**Searching over the biaxial strain in the (0001) plane for a target band gap in GaAlP2 (R3m)**

The task is to find the biaxial strain in the (0001) plane at which GaAlP2 (R3m) has a band gap of 1.590 eV, allowing a deviation of 0.030 eV. To do so, we perform calculations with HSE06@PBE in GPAW 26.7.0. These calculations start from crystal structures that had been relaxed with PBEsol. The calculations can be carried out only at the following settings: 0, +1.5, +3 and +4.5 %.

The first run, at 0 %, gives 2.285 eV.

Since the first run sat at the edge of the available settings and its value was too high, the remaining settings all lie on one side. Of these, +3 % is tried next and gives 1.942 eV.

The direction was correct, but the target has not yet been reached. Continuing to +4.5 %, we obtain 1.603 eV.

The value agrees with the target of 1.590 eV within the tolerance, which concludes the search after three runs.

The table below lists all the runs described above, in the order in which they were carried out.

\begin{tabular}{lr}
\hline
strain (\%) & band gap (eV) \\
\hline
0 & 2.285 \\
3 & 1.942 \\
4.5 & 1.603 \\
\hline
\end{tabular}